### Search among crystals of space group Imm2 for a set density

Among 13 crystals of space group Imm2, one with a density of 7.72 g/cm³ (tolerance 0.20 g/cm³) is sought. The density is calculated candidate by candidate using r2SCAN in VASP 6.6.1. Known values of mean atomic mass for the candidates are as follows.

| candidate | mean atomic mass (u) |
|---|---|
| Be8S7O | 20 |
| NaLaSn2O6 | 50 |
| YScAlN3 | 34 |
| Al2GaN3 | 28 |
| BaSrTi2O6 | 42 |
| Hf2Al3C2N3 | 50 |
| Au2GeTe3 | 142 |
| LuScAlN3 | 48 |
| As3N5 | 37 |
| Zn5Te4Se | 92 |
| Al5SbAs2P2 | 47 |
| YScAl2O6 | 28 |
| HfWSi2O8 | 46 |

In earlier results for crystals of space group Imm2, those with a higher mean atomic mass have mostly had a higher density. This trend, which holds for crystals of space group Imm2, is used to guide the choice.

1. The first candidate is Al5SbAs2P2, with a density of 3.37 g/cm³.
2. As the result is too low, the search moves to a higher mean atomic mass, choosing Au2GeTe3 (142 u). This gives 7.72 g/cm³.

This is the crystal being sought, so the search ends here.